Biaxial strain in the (11-20) plane needed for a chosen density in Cd2Hg2SeS3 (P3m1)

We look for the biaxial strain in the (11-20) plane at which Cd2Hg2SeS3 (P3m1) has a density of 6.57 g/cm³, within 0.01 g/cm³. The runs use LDA in CP2K. We can only run the calculations at -1.5, -1, -0.5 and 0 %.

We start at -1 %. The result is 6.60 g/cm³. Because stretching a crystal usually lowers its density, a result that is too high calls for a move toward 0 %. That run gives 6.55 g/cm³.

From the last two runs, a straight line hits the target at roughly -0.40 %. At -0.5 %, the closest setting, the result is 6.57 g/cm³. The result meets the tolerance. We stop here.